It was to be found which of 11 crystals that contain arsenic reaches a density of 4.247 g/cm³, within 0.100 g/cm³. For this, the candidates were calculated one at a time with PBE, using VASP.

Below, each candidate is given with its mean atomic mass, which was known in advance.

| candidate | mean atomic mass (u) |
|---|---|
| In6SbAsP4 (C2) | 84 |
| Al2GaAs3 (Cmcm) | 58 |
| CaNi2As2 (I4/mmm) | 61 |
| AlIn3Sb2As2 (R3m) | 96 |
| Ga4SbAs3 (P-43m) | 78 |
| GaTlAsP (I-4m2) | 95 |
| Mg8As4Br3Cl (R-3m) | 48 |
| Al6Sb2AsP3 (Pm) | 48 |
| AlGaIn2As3P (R3m) | 73 |
| AgAsS2 (R-3m) | 62 |
| Al3InAs4 (Pm) | 62 |

In the search, use was made of earlier results for crystals that contain arsenic, which show that a higher density is mostly found together with a higher mean atomic mass. The first calculation was done for GaTlAsP and gave a density of 6.067 g/cm³. The result exceeded the target, and AgAsS2, whose mean atomic mass was 62 u, was chosen for its lower mean atomic mass. It gave 5.332 g/cm³. To bring the result down, Al6Sb2AsP3 was taken next, as its mean atomic mass of 48 u is lower. It gave 3.289 g/cm³. The last two results, joined by a straight line, reach the target at a mean atomic mass of about 55 u. The candidate nearest to this, Al2GaAs3 (58 u), gave 4.206 g/cm³. This agrees with the target of 4.247 g/cm³ within the tolerance, and the search was concluded with this crystal. In total, four runs were made.